### Search over pressure for a target minimum direct gap of MgPbS2 (P3m1)

It is to be determined at which pressure the minimum direct gap of MgPbS2 (P3m1) is 1.955 eV, with a tolerance of 0.040 eV. HSE06@PBE calculations in GPAW are used for this. Prior to these calculations, all structures were relaxed with r2SCAN. Only the settings 0, 2, 4 and 8 GPa are available for the runs.

A first run was made at 0 GPa, giving 2.325 eV. Since the first run, at an extreme setting, gave a value that was too high, the settings on one side only are left. The next run is made with 4 GPa, giving 1.934 eV. As the target is reached within the tolerance, the search is stopped. Two runs were made in all. The setting that would give exactly 1.955 eV is estimated at about 3.79 GPa by interpolation between the runs.